Goal: a volume per atom of 32.10 Å³, within 0.90 Å³. Candidates: 10 crystals that contain germanium. Method: r2SCAN in VASP, one candidate per run.

The candidates and their known mean atomic mass are listed here.

<table>
<tr><th>candidate</th><th>mean atomic mass (u)</th></tr>
<tr><td>W3Si5Ge (Cm)</td><td>85.0</td></tr>
<tr><td>Ge2SnO6 (C2/c)</td><td>40.0</td></tr>
<tr><td>TiCo6Si2Ge4 (P-6m2)</td><td>57.6</td></tr>
<tr><td>SiGe3O8 (C2/m)</td><td>31.2</td></tr>
<tr><td>MgGeP2 (P-4m2)</td><td>39.7</td></tr>
<tr><td>Si7GeC8 (Pm)</td><td>22.8</td></tr>
<tr><td>GePb7 (P-43m)</td><td>190.4</td></tr>
<tr><td>Co3PtGe4 (Pm)</td><td>82.8</td></tr>
<tr><td>Ge5Sn3 (Cm)</td><td>89.9</td></tr>
<tr><td>SiGe3Pb2 (P3m1)</td><td>110.1</td></tr>
</table>

The rule for crystals that contain germanium is simple. A higher mean atomic mass mostly comes with a larger volume per atom. So mean atomic mass guides the search.

The first candidate is Ge2SnO6. Its volume per atom comes out as 13.34 Å³. Below the target. The next candidate, SiGe3Pb2, has a higher mean atomic mass of 110.1 u. It gives 28.33 Å³. That is too low. So a crystal with a higher mean atomic mass is next: GePb7, with 190.4 u. It gives 39.31 Å³. Result: no crystal found. The runs so far and the search rule place the mean atomic mass between 110.1 u and 190.4 u. No untried candidate lies in that range. The closest value came from SiGe3Pb2, with 28.33 Å³.